### The minimum direct gap of crystals that contain aluminium: a search for a wanted value

The task is to find, among 11 crystals that contain aluminium, a crystal with a minimum direct gap of 5.83 eV, within 0.10 eV. We calculate the minimum direct gap for one candidate after another, with PBE in the unnamed plane-wave code. The table below summarizes the volume per atom of each candidate, taken from earlier calculations.

```
candidate	structure	volume per atom (Å³)
LaAlO3	R-3c	11.2
AlP	zinc blende	20.9
AlN	zinc blende	10.7
AlN	rock salt	8.4
Al2O3	Cc	13.0
CaAlSiH	P3m1	17.5
AlZnInO4	R3m	11.6
Al2O3	corundum	8.8
AlN	P4_2/mnm	11.1
AlAs	zinc blende	23.5
LaAlO3	cubic perovskite	11.1
```

For crystals that contain aluminium, earlier results suggest a simple trend: the volume per atom and the minimum direct gap tend to move in opposite directions, so a larger volume per atom mostly means a smaller minimum direct gap. We let this trend guide the search.

1. For Al2O3 (Cc), the first crystal we calculate, the minimum direct gap is 3.95 eV.
2. This is too low, so we turn to a crystal with a smaller volume per atom: Al2O3 (corundum), whose volume per atom is 8.8 Å³. It gives 5.85 eV.

This is close enough to the target, so we have found the crystal in question.